**Matching a required mean nearest-neighbour distance within crystals that contain tin**

Which of 13 crystals that contain tin has a mean nearest-neighbour distance of 1.917 Å, within 0.040 Å? The mean nearest-neighbour distance is calculated with MACE-MPA-0 in MACE 0.3.16, one candidate at a time. The mean atomic mass of each candidate is already known:

| candidate | structure | mean atomic mass (u) |
|---|---|---|
| Mg4SiGeSn2O12 | R3 | 31.37 |
| Sn4PbS5 | I4/mmm | 84.23 |
| Ge2Sn | P3m1 | 87.99 |
| Si3Ge6Sn | Cm | 63.87 |
| K2MgSnO4 | F-43m | 35.65 |
| CdCu3Sn2O8 | Imm2 | 47.75 |
| Ni4Pt4Ge3Sn5 | Pm | 114.16 |
| LaRhSn | P-62m | 120.18 |
| Fe4Si3Sn | R3 | 53.29 |
| Hf3Si2GeSn2O16 | Pmm2 | 48.24 |
| Sn3N4 | P6_3/m | 58.88 |
| Ni3AuSn2 | P-3m1 | 101.74 |
| Ca2TiSnO6 | R3m | 34.27 |

Earlier results for crystals that contain tin show that a higher mean atomic mass mostly goes with a larger mean nearest-neighbour distance. This guides the choice of candidates.

The search starts with K2MgSnO4, which gives 2.367 Å. The value lies above the target, so Mg4SiGeSn2O12 is chosen for its lower mean atomic mass, 31.37 u. It yields 1.933 Å. That is close enough to the target, and this crystal is the one looked for.